Searching crystals of space group I-4m2 that contain nitrogen for a target linear thermal expansion coefficient at 300 K

Using PET-OMAD-S in UPET, we work through 10 crystals of space group I-4m2 that contain nitrogen, one at a time, in search of a linear thermal expansion coefficient at 300 K of 5.52 ×10⁻⁶/K within 0.20 ×10⁻⁶/K.

Earlier calculations give the bulk modulus of each candidate, as the following table lists.

| candidate | bulk modulus (GPa) |
|---|---|
| Al2GaAsN2 | 129 |
| Al3As2N | 91 |
| Ga3As2N | 89 |
| AlGa2N3 | 185 |
| GaIn2N3 | 144 |
| Ga3AsN2 | 123 |
| Al2GaN3 | 190 |
| Al2InN3 | 173 |
| ScAl2N3 | 175 |
| Al3PN2 | 144 |

Earlier results establish a rule that holds for crystals of space group I-4m2 that contain nitrogen: as the bulk modulus rises, the linear thermal expansion coefficient at 300 K mostly falls. This rule steers the search. For the first candidate, Al2GaN3, the calculation yields 3.50 ×10⁻⁶/K. This is too low, so we turn to a crystal with a lower bulk modulus: GaIn2N3, with 144 GPa, which gives 4.36 ×10⁻⁶/K. We continue with Ga3AsN2, whose bulk modulus is lower at 123 GPa, because the last result is too low. This yields 5.63 ×10⁻⁶/K. The result matches the target within the tolerance, which identifies this crystal as the one sought.